The question here is which of 14 crystals that contain aluminium reaches a formation energy of −0.7540 eV/atom, within 0.0400 eV/atom. Candidates are calculated one after the other with PET-MAD-S 1.6+D3(BJ), using UPET 0.3.1.

Earlier calculations give the volume per atom for every candidate, as shown in the following table.

| candidate | volume per atom (Å³) |
|---|---|
| Al2B3As3P2 (Cm) | 15.8 |
| AlGaIn2P4 (Cm) | 22.5 |
| Al2Ga3Sb3As2 (Imm2) | 26.1 |
| ScAl2InN4 (R3m) | 10.0 |
| AlInAsP (P3m1) | 23.9 |
| AlB7N8 (Pmm2) | 10.1 |
| Al2InP2N (P3m1) | 18.4 |
| Al2GaF9 (P4/mmm) | 12.2 |
| Al3GaAs3P (R3m) | 21.9 |
| Al2Ga3InSb6 (Cm) | 29.6 |
| AlPS4 (P-42c) | 24.2 |
| InAlN2 (Pna2_1) | 12.6 |
| AlCuSe2 (I-42d) | 21.3 |
| Al2In2SbAs2P (Pm) | 26.0 |

Earlier results for crystals that contain aluminium show that those with a larger volume per atom mostly have a higher formation energy. This guides the choice of candidates.

The search begins with Al3GaAs3P, which gives −0.5826 eV/atom. To bring the result down, the search picks a crystal with a smaller volume per atom: AlCuSe2 (21.3 Å³). It gives −0.7350 eV/atom. This crystal meets the target of −0.7540 eV/atom, which ends the search.